This brief seeks the biaxial strain in the plane normal to [001] that brings the pressure of LaBr3 (ReO3 type) to -0.75 GPa within 0.10 GPa, using PBE in the unnamed code. Calculations are restricted to -1.71, -0.6, +0.96 and +3 %, with no values in between.

Starting at +3 % gives -1.16 GPa.

So far the value is too low. It is known that stretching a crystal lowers the pressure in it. Accordingly, +0.96 % is tried next and gives -0.43 GPa.

No setting meets the target. +0.96 % and +3 % are neighbours, and -0.75 GPa lies between their results, but neither is within the tolerance. The closest is +0.96 %, at -0.43 GPa. A straight line between the two reaches -0.75 GPa at about +1.9 %.